Target: a mean nearest-neighbour distance of 2.067 Å for CaTiPb2O6 (P4mm), within 0.001 Å. Setting to vary: biaxial strain in the (001) plane. Each value is calculated with PBEsol in GPAW 26.7.0. Runs are possible only at -0.75, 0, +0.75 and +1.5 %.

First run: 0 %. Result: 2.063 Å. We try +0.75 % next, because the value is too low and stretching a crystal usually moves its atoms apart. The run gives 2.067 Å. The result lies within the tolerance, so the search is over.